Problem: at which biaxial strain in the (10-10) plane does the volume per atom of GaInAs2 (P3m1) reach 26.427 Å³, within 0.040 Å³? Calculations with r2SCAN in GPAW answer this. The set of settings for which results can be obtained is limited to 0, +0.8, +1.6 and +2.4 %.

The search begins at +0.8 %, where the value is 25.872 Å³. The last result is too low, and stretching a crystal usually gives it more volume. Accordingly, +1.6 % is tried next. It yields 26.156 Å³. Fitting a straight line to the last two runs gives roughly +2.36 %. The closest setting is +2.4 %, where the value is 26.443 Å³. This meets the target 26.427 Å³ within the tolerance. The search ends, having taken three runs.